Finding the number of layers that gives MoS2 (P6_3/mmc) a target electron affinity

At which number of layers does the electron affinity of MoS2 (P6_3/mmc) reach 4.40 eV, within 0.02 eV? We answer this with LDA calculations in CP2K 2026.2. Our choice is restricted to 1, 2, 3 and 5 layers, because these are the only settings at which a run can be done.

The starting run at 1 layer comes out at 4.16 eV. The first run used a setting at one end of the range, and its value came out too low. That leaves only settings on one side, so the next run uses 3 layers, which gives 4.40 eV. With this, we are within the tolerance of the target, and no further runs are needed.